For Pd2Se3S (P2_1), the biaxial strain in the (001) plane was sought at which the mean nearest-neighbour distance equalled 2.3642 Å to within 0.0010 Å. All runs used rev-vdW-DF2 in Quantum ESPRESSO. Runs were restricted to -1, 0, +1 and +2 %.

A first calculation at 0 % returned 2.3571 Å.
It was known that stretching a crystal usually moves its atoms apart. As the current value was too low, the search moved to +1 %, which gave 2.3646 Å.
The tolerance was met, and the search ended here.
Interpolated between the runs, exactly 2.3642 Å would have been reached at about +0.95 %.